# Target volume per atom of HfTiN2 (P4/mmm): determination of the biaxial strain in the (100) plane

At which biaxial strain in the (100) plane does the volume per atom of HfTiN2 (P4/mmm) reach 10.39 Å³, within 0.01 Å³? Calculations with PBEsol in Quantum ESPRESSO 7.5 answer this. The accessible settings are limited to -1, -0.5, 0, +0.5 and +1 %.

Starting at −1 % gives 10.32 Å³.

The value so far is too low. Since stretching a crystal usually gives it more volume, the next setting is −0.5 %, which gives 10.39 Å³.

The result is within the tolerance, so the search stops here, after two runs.